Using PET-OMAD-S in UPET, we determined the pressure required for the volume per atom of LaSb (rock salt) to equal 33.0 Å³ within 0.1 Å³. Runs are available at 0, 0.5, 1 and 2 GPa and at no other settings.

The search started at 0 GPa, where the value obtained was 34.1 Å³. The next setting, 0.5 GPa, was selected on physical grounds: the value so far was too high, and pressure lowers the volume per atom. This run gave 33.9 Å³. The value moved towards the target without reaching it. A further calculation at 1 GPa returned 33.6 Å³. From a linear estimate through the last two runs, the target should be reached at roughly 2.00 GPa. At 2 GPa, the closest accessible setting, the value was 33.0 Å³. With this value inside the tolerance, the search was concluded.

All of the runs discussed so far are collected in the following table, in the sequence in which they were performed.

| pressure (GPa) | volume per atom (Å³) |
|---|---|
| 0 | 34.1 |
| 0.5 | 33.9 |
| 1 | 33.6 |
| 2 | 33.0 |